Among 12 crystals that contain arsenic, a crystal with a band gap of 0.450 eV, within 0.080 eV, is sought. Calculations with HSE06 in VASP are carried out for one candidate after another. The geometries were taken from an earlier relaxation with PBE.

The candidates are listed below together with their known mean atomic mass.

| candidate | mean atomic mass (u) |
|---|---|
| MgSnAs2 (P3m1) | 73.21 |
| Zn2HgAsP (P4mm) | 87.45 |
| Al2GaInAsP3 (Ima2) | 50.79 |
| Al2AsP (Cm) | 39.96 |
| ScGa2BAs4 (Pm) | 61.86 |
| MnAs2O6 (P-31m) | 33.42 |
| Al2In2As3P (R3m) | 67.42 |
| Al2Ga3As3P2 (R3m) | 54.98 |
| Li2ZnCdAs2 (P-4m2) | 56.92 |
| Ga2BiAs (P-4m2) | 105.84 |
| Cu4SnAs10 (R3m) | 74.81 |
| Sb2AsP (P-4m2) | 87.35 |

A trend known from earlier results for crystals that contain arsenic was used: a higher mean atomic mass mostly goes with a smaller band gap.

MnAs2O6 is calculated first. A band gap of 2.701 eV is obtained. With the result too high, Sb2AsP is taken next, as its mean atomic mass of 87.35 u is higher. It gives 0.000 eV. A straight line through the last two results puts the target at a mean atomic mass of about 78.36 u. Of the remaining candidates, Cu4SnAs10 comes closest (74.81 u), and it gives 0.608 eV. Outcome of the search: no match found. The interval from 74.81 u to 87.35 u in mean atomic mass was pointed to by the data and by the selection rule, and no untried candidate is located there. The closest value, 0.608 eV, belongs to Cu4SnAs10.